The biaxial strain in the (0001) plane is sought at which TiWN2 (P-6m2) has a Fermi velocity of 2.347 ×10⁵ m/s within 0.020 ×10⁵ m/s. Each run is a PBEsol calculation in GPAW 26.7.0. Runs can be performed at -1, 0, +1 and +2 % and at no other setting.

First run: 0 %, with 2.461 ×10⁵ m/s. The value is too high. With only one run, the direction is unknown, so -1 % is tried next and gives 2.342 ×10⁵ m/s. This meets the target within the tolerance, and no further runs are needed. Exactly 2.347 ×10⁵ m/s lies at about -0.96 %, by interpolation between runs.